## Looking through crystals of space group Immm that contain carbon for a set value of longitudinal speed of sound

Aim: find among 12 crystals of space group Immm that contain carbon one whose longitudinal speed of sound is 6.89 km/s, within 0.10 km/s. Candidates are run one by one with MACE-MPA-0 in MACE.

Each candidate's mean atomic mass is already on hand and is given in the table below.

```json
[
  {"candidate": "Ta2NbC3", "mean atomic mass (u)": 81.8},
  {"candidate": "TaNb2C3", "mean atomic mass (u)": 67.1},
  {"candidate": "Zr2Hf3CN4", "mean atomic mass (u)": 78.6},
  {"candidate": "Hf3Ti2C5", "mean atomic mass (u)": 69.1},
  {"candidate": "Nb2VCN2", "mean atomic mass (u)": 46.1},
  {"candidate": "Ta2CrC3", "mean atomic mass (u)": 75.0},
  {"candidate": "Ta2Nb3C5", "mean atomic mass (u)": 70.1},
  {"candidate": "HfTa4C5", "mean atomic mass (u)": 96.2},
  {"candidate": "Ti3CN2", "mean atomic mass (u)": 30.6},
  {"candidate": "Hf3CN2", "mean atomic mass (u)": 95.9},
  {"candidate": "Hf4TiC5", "mean atomic mass (u)": 82.2},
  {"candidate": "Ti4VCN4", "mean atomic mass (u)": 31.0}
]
```

Earlier results for crystals of space group Immm that contain carbon show that those with a higher mean atomic mass mostly have a lower longitudinal speed of sound, which guides the choice here.

We begin with TaNb2C3. Its longitudinal speed of sound is calculated as 7.88 km/s. Too high. Moving to a higher mean atomic mass, we try Hf4TiC5 (82.2 u), which gives 6.89 km/s. This is the crystal we were looking for, so the search stops here.